There are 10 crystals that contain indium to choose from. The aim is a mean nearest-neighbour distance of 2.617 Å, within 0.020 Å. Candidates are calculated one after the other with PET-OMAD-S in UPET. For every candidate, the mean atomic mass is known beforehand. The following table gives it.

```
candidate,structure,mean atomic mass (u)
Ga3InAs3P,Pmm2,72.47
AlIn3N4,P3m1,53.43
GaIn2Sb3,Imm2,110.77
YScInN3,I4mm,48.45
InBSbP,Pmm2,69.59
LiInO,P4/mmm,45.92
Al2In3Sb3As2,R3m,91.35
ScInS2,P6_3/mmc,55.97
In4SbN3,P-43m,77.88
AlGaIn2As4,Pm,78.25
```

Within crystals that contain indium, crystals with a higher mean atomic mass mostly show a larger mean nearest-neighbour distance. This comes from earlier results. It guides which candidate we try.

Ga3InAs3P is the first candidate. It gives a mean nearest-neighbour distance of 2.427 Å. This is below the target. A higher mean atomic mass should help. AlGaIn2As4 has a mean atomic mass of 78.25 u, and its result is 2.500 Å. A linear estimate suggests a mean atomic mass of about 87.51 u. No remaining candidate is closer to this than Al2In3Sb3As2, at 91.35 u. The calculation gives 2.644 Å. The closest result of the search was 2.644 Å, found for Al2In3Sb3As2. By the guiding rule and the values obtained, the wanted mean atomic mass lies between 78.25 u and 91.35 u. None of the untried candidates reaches that range. The search ends at this point.